The question is which of these 14 films with (010) faces has a density of states near the Fermi level of 0.70 states/eV per atom, within 0.02 states/eV per atom. The density of states near the Fermi level is calculated with PBEsol in Quantum ESPRESSO 7.5, one candidate at a time. Earlier calculations give the mean nearest-neighbour distance for every candidate, listed below.

```
candidate,crystal structure,film,mean nearest-neighbour distance (Å)
Ta3CN2(010),Ama2,9.0 Å,2.0356
TiTaW2(010),–,"9 Å, Ti at the surface",2.6802
PtIrSi2(010),P2_1/m,5.3 Å,2.3500
Hf2W2N5(010),C2/m,6.4 Å,2.0504
NbWO4(010),Cmmm,10.5 Å,1.9586
HfTaSi(010),Ima2,9.5 Å,2.6098
Ti2Ir2Si3Ge(010),–,"9 Å, Ge at the surface",2.4001
TiPdSi2(010),Pmc2_1,14.3 Å,2.4259
NbWMo2(010),Cmmm,9.0 Å,2.6836
TiNb2CN2(010),Imm2,8.7 Å,2.1090
ZrTi3N4(010),C2/m,6.1 Å,2.0074
HfTiSi2(010),Pmc2_1,10.2 Å,2.4950
TaW(010),Cmme,9.2 Å,2.7217
Ta5NbC3N3(010),Amm2,9.1 Å,2.0508
```

The choice follows a trend seen in earlier results for films with (010) faces: those with a larger mean nearest-neighbour distance mostly have a higher density of states near the Fermi level as well.

First up is TiNb2CN2(010). Its density of states near the Fermi level comes out at 0.46 states/eV per atom. To bring the value up, the next candidate has a larger mean nearest-neighbour distance: Ti2Ir2Si3Ge(010) (2.4001 Å). The result is 0.66 states/eV per atom. Drawing a straight line through the last two results gives a mean nearest-neighbour distance of roughly 2.4583 Å. The closest remaining match is TiPdSi2(010) at 2.4259 Å, with a result of 0.58 states/eV per atom. This run on TiPdSi2(010) did not follow the expected trend, so the mean nearest-neighbour distance is not the only thing that counts. The search continues. Since the value falls short, a candidate with a larger mean nearest-neighbour distance comes next. That is HfTaSi(010) (2.6098 Å), which gives 0.86 states/eV per atom. A linear estimate from the last two points places the target near a mean nearest-neighbour distance of 2.5047 Å. The nearest candidate left is HfTiSi2(010) (2.4950 Å), which gives 0.69 states/eV per atom. After five runs, the target is met by HfTiSi2(010) with 0.69 states/eV per atom.